### Finding the biaxial strain in the (0001) plane at which Ga4CdSb4Se (R3m) reaches a target density

We determine at what biaxial strain in the (0001) plane the density of Ga4CdSb4Se (R3m) comes to 5.37 g/cm³ within a tolerance of 0.01 g/cm³. The calculations are carried out with r2SCAN in VASP. The setup permits computations at -1.6, -0.8, 0, +0.8 and +1.6 %, and no further settings are included in the series.

We begin at 0 %, where the calculation yields 5.51 g/cm³. As the current result is too high and stretching a crystal usually lowers its density, the search continues on the side this indicates, with +0.8 %. That run gives 5.44 g/cm³. The linear estimate from the last two runs places the target at roughly +1.60 %, so the next run is made at +1.6 %, the nearest setting available. It gives 5.37 g/cm³. Since this falls inside the tolerance, the search ends, after three runs in total.